This brief looks among 12 crystals that contain aluminium for one with a shear modulus of 36.99 GPa, with a tolerance of 3.00 GPa. Runs use SevenNet-l3i5 in SevenNet 0.13.0, one candidate at a time.

Known formation energies from earlier calculations, one per candidate:

\begin{tabular}{lr}
\hline
candidate & formation energy (eV/atom) \\
\hline
Al5Ni2Cu2Pt (P3m1) & -0.510 \\
Y3Al4GaO12 (R3) & -3.016 \\
Mg2Al3InO8 (R-3m) & -2.653 \\
Cs4NbAlBr12 (R-3m) & -1.483 \\
Sc3AlN4 (C2/m) & -1.697 \\
ScZn2Al3O8 (Cm) & -2.608 \\
Al4SbAs3 (Amm2) & -0.388 \\
Al12Ni2Rh6IrRu3 (Fmm2) & -0.956 \\
Sc3Al2InN6 (Cm) & -1.242 \\
AlAgPtIr (P4mm) & -0.282 \\
AlGa4AsP4 (R3m) & -0.449 \\
EuAl9NiPd (P-6m2) & -0.420 \\
\hline
\end{tabular}

Guide for the choice: in earlier results for crystals that contain aluminium, crystals with a higher formation energy have mostly had a lower shear modulus.

1. The first candidate is Al4SbAs3, and its shear modulus comes out as 28.38 GPa.
2. Since the value falls short, I move to a lower formation energy and choose Al5Ni2Cu2Pt (-0.510 eV/atom). The result is 36.94 GPa.

This crystal meets the target, which ends the search after two runs.